This search targets a density of 9.30 g/cm³ (within 0.02 g/cm³) for W4TeSe7 (P3m1), varying the biaxial strain in the (0001) plane. All runs use PBE+D3(BJ) in VASP 6.6.1. Runs can be performed at -1, 0, +1 and +2 %, but not at any intermediate setting.

At -1 %, the first result is 9.77 g/cm³. So far the value is too high. We know that stretching a crystal usually lowers its density, so the search continues with 0 % and obtains 9.61 g/cm³. By a linear estimate the target lies near +1.9 %. The nearest setting we can use is +2 %, which gives 9.31 g/cm³. The target is met at +2 %, with 9.31 g/cm³, after three runs.

For reference, all of these runs are collected below in the order they were carried out.

| strain (%) | density (g/cm³) |
|---|---|
| -1 | 9.77 |
| 0 | 9.61 |
| 2 | 9.31 |